Search among 12 molybdenum vacancies for a defect formation energy of 2.9 eV, tolerance 0.1 eV. Method: PBE+D3(BJ) in GPAW, one candidate per run. The candidates and their outward shift of the neighbours, as found in earlier calculations, are as follows.

| candidate | crystal structure | defect | mean outward shift of neighbours (Å) |
|---|---|---|---|
| Ta2Mo2Se7S | P3m1 | Mo vacancy (site 2 of 2), cell of 35 atoms | 0.00 |
| MoSeS | P-6m2 | Mo vacancy (next to 6 Se), cell of 23 atoms | −0.09 |
| MoSe2 | P6_3/mmc | Mo vacancy, cell of 23 atoms | −0.07 |
| W2Mo2Se3S5 | P3m1 | Mo vacancy (site 1 of 2), cell of 35 atoms | 0.07 |
| VMoTe3S | P3m1 | Mo vacancy, cell of 23 atoms | −0.10 |
| NbMo3S8 | P-6m2 | Mo vacancy (site 1 of 2), cell of 35 atoms | 0.06 |
| TaMoS4 | P-6m2 | Mo vacancy, cell of 23 atoms | 0.04 |
| NbWMo2S8 | P3m1 | Mo vacancy (site 1 of 2), cell of 35 atoms | 0.06 |
| NbMoS4 | P-3m1 | Mo vacancy, cell of 35 atoms | 0.01 |
| VMoSe2S2 | P-6m2 | Mo vacancy, cell of 23 atoms | 0.02 |
| Mo2SeS3 | P-3m1 | Mo vacancy (next to 3 S and 3 Se), cell of 35 atoms | −0.01 |
| MoS2 | P6_3/mmc | Mo vacancy, +2.4% biaxial strain in the (0001) plane, cell of 23 atoms | 0.02 |

In earlier results for molybdenum vacancies, outward shift of the neighbours and defect formation energy mostly rise together. A larger outward shift of the neighbours points to a higher defect formation energy. The next candidate is picked on that basis.

Start: the Mo vacancy in NbWMo2S8, with a defect formation energy of 6.9 eV.

The result is above target. We move to a smaller outward shift of the neighbours and pick the Mo vacancy in VMoTe3S (−0.10 Å). Result: 2.9 eV.

This is the crystal that was looked for. The search ends after two runs.